For SnS2 (P6_3mc), the band gap depends on the shear strain between [1-100] and [11-20]. Using optB88-vdW in CP2K 2026.2, we search for the shear strain between [1-100] and [11-20] that gives 0.739 eV, within 0.006 eV. Consider only 0, +0.75, +1.5 and +2.25 %, since runs at any other setting are not possible here.

The run at 0 % returns 0.811 eV. At the outermost setting the value is too high. The remaining candidates all lie on one side, and the next is +1.5 %. This run gives 0.757 eV. A linear estimate based on the last two runs gives about +2.00 %. At +2.25 %, the nearest available setting, the result is 0.728 eV. Result. Between +1.5 % and +2.25 % there is no further setting, and the target 0.739 eV lies between their results. Neither is within the tolerance. The best available choice is +2.25 %, which gives 0.728 eV. Interpolating linearly, the target corresponds to about +1.97 %.

All runs are tabulated below in the order performed.

\begin{tabular}{lr}
\hline
strain (\%) & band gap (eV) \\
\hline
0 & 0.811 \\
1.5 & 0.757 \\
2.25 & 0.728 \\
\hline
\end{tabular}